This memo reports a search for the strain along [001] under uniaxial stress at which Hf3TiNb2N6 (C2/m) has a transverse strain of -0.78 %, to within 0.08 %. All runs use r2SCAN in VASP 6.6.1. Runs are available only at -3, -1.5, +1.5 and +3 %.

Run 1 was made at -3 % and gave 0.82 %. Current result: too high. It is known that a crystal that is stretched in one direction usually shrinks across it. That points to +1.5 %, which gives -0.40 %.

The next setting comes from a straight line through the last two runs, which hits the target at roughly +2.9 %. Nearest available is +3 %, with -0.78 %. The result meets the target (-0.78 %) within tolerance. Search complete.